There are 12 crystals that contain indium to choose from. We look for one with an estimated Vickers hardness of 5.14 GPa, within 0.20 GPa. The estimated Vickers hardness is calculated with r2SCAN in the unnamed code, one candidate at a time. The table below lists the formation energy of each candidate from earlier calculations.

| candidate | structure | formation energy (eV/atom) |
|---|---|---|
| GaInAsP | Pmm2 | -0.41 |
| Ga2In2SbP3 | Cmm2 | -0.32 |
| Al3GaIn2N6 | P31m | -0.88 |
| Al2InAs2P | P3m1 | -0.55 |
| AlGaIn4N6 | P3m1 | -0.36 |
| GaIn2Sb3 | Imm2 | -0.23 |
| Al5InP6 | P31m | -0.68 |
| AlGaIn2AsP3 | Cm | -0.48 |
| AlIn3N4 | P-43m | -0.43 |
| Ga2InAs2P | P3m1 | -0.41 |
| In2AsP | Pmn2_1 | -0.38 |
| Al2In2Sb3As | Amm2 | -0.29 |

The choice is guided by earlier results for crystals that contain indium. In those, the formation energy and the estimated Vickers hardness mostly move in opposite directions. A higher formation energy therefore points to a lower estimated Vickers hardness. We start with AlGaIn4N6. The result is 10.01 GPa. Too high. We move to a higher formation energy and choose GaIn2Sb3 (-0.23 eV/atom). The result is 3.84 GPa. A linear estimate from the last two results points to a formation energy near -0.26 eV/atom. The closest remaining candidate is Al2In2Sb3As (-0.29 eV/atom). The result is 4.30 GPa. The result is below the target. The next candidate should have a lower formation energy. We take Ga2In2SbP3, whose formation energy is -0.32 eV/atom. It gives 5.70 GPa. The search ends here without a match. Based on the results so far and the rule that guided the search, the wanted crystal should have a formation energy between -0.32 eV/atom and -0.29 eV/atom. None of the untried candidates has a formation energy in that range. The closest result was that of Ga2In2SbP3, with 5.70 GPa. The search took four runs in total.